Among 12 crystals of space group Pm, we look for a Debye temperature of 354 K within 5 K, calculating one candidate after another with GFN1-xTB in tblite.

Known values of the mean nearest-neighbour distance, from earlier calculations, are as follows:

\begin{tabular}{lr}
\hline
candidate & mean nearest-neighbour distance (Å) \\
\hline
Al8As5P3 & 2.3909 \\
Al2Ga4As3P3 & 2.4248 \\
Al2Ga2SbP3 & 2.4201 \\
Al2Ga3InP6 & 2.4178 \\
SiGe & 2.4457 \\
Si5GeSn2 & 2.4300 \\
Co3PtSi4 & 2.3569 \\
Al2GaInP4 & 2.4110 \\
SiGe4Sn2Pb & 2.5523 \\
ZrSi5N8 & 1.7740 \\
Si5Ge6Sn & 2.4629 \\
Al3GaP4 & 2.4036 \\
\hline
\end{tabular}

Among crystals of space group Pm, a larger mean nearest-neighbour distance has mostly gone with a lower Debye temperature in earlier results, and the search uses this as a guide.

Starting with Al8As5P3, we obtain 370 K. Since the value is above the target, we turn to Si5GeSn2, with a larger mean nearest-neighbour distance of 2.4300 Å. It returns 317 K. The result falls short of the target. We move to a smaller mean nearest-neighbour distance and take Al2GaInP4 (2.4110 Å), which yields 373 K. Too high. The next choice is Al2Ga4As3P3, whose mean nearest-neighbour distance of 2.4248 Å is larger, and its result is 335 K. Since the value is below the target, we turn to Al2Ga3InP6, with a smaller mean nearest-neighbour distance of 2.4178 Å. It returns 379 K. This is too high, so the next candidate has a larger mean nearest-neighbour distance: Al2Ga2SbP3, with 2.4201 Å. It gives 355 K. The result is close enough to 354 K, and this crystal completes the search.